The task is to find the share of W replaced by Ag at which W (bcc) has a density of 16.91 g/cm³, within 0.40 g/cm³. For this, calculations are made with PBEsol in Quantum ESPRESSO. Calculations can be run only at the following settings: 0, 25, 50, 75 and 100 %.

The first run is made at 0 %, and a value of 19.45 g/cm³ is obtained. A value that is too high was found at the first setting, which lies at the edge of the available range. All remaining candidates are on one side of it. 50 % is therefore chosen, and the result is 15.11 g/cm³. A straight line through the last two runs reaches the target at about 29 %. The nearest setting available is 25 %, where 17.18 g/cm³ is obtained. The difference from the target, 16.91 g/cm³, is now within the tolerance, so the search can be ended.